For In4Se3S (R3m), the biaxial strain in the (0001) plane giving a volume per atom of 28.197 Å³ within 0.040 Å³ is sought by calculation (PBE+D3(BJ), CP2K). Settings that can be run are limited to -2.4, -1.6, -0.8 and 0 %.

First run at 0 %: 28.721 Å³. Value too high at this point. Because stretching a crystal usually gives it more volume, the correction points toward −1.6 %. Run at −1.6 %: 28.214 Å³. That meets the target 28.197 Å³ within tolerance. Search stopped after two runs.